This section determines, by calculation with PET-OMat-S in UPET, the share of Th replaced by La that gives ThCdIr (P-62m) a lattice parameter c of 4.086 Å to within 0.004 Å. At settings other than 0, 33.3, 66.7 and 100 %, no runs could be done.

The first run, at 66.7 %, gives 4.112 Å.
This value is too high. Since a single run does not indicate in which direction to proceed, a second run is made at 100 %. It gives 4.157 Å.
A linear estimate from the last two results places the target near 47 %. The run is made at 33.3 %, the closest available setting, and yields 4.087 Å.
The deviation from the target is now within the tolerance, and the search is concluded.

The runs described above are listed below in the order in which they were carried out.

| share replaced (%) | c (Å) |
|---|---|
| 66.7 | 4.112 |
| 100 | 4.157 |
| 33.3 | 4.087 |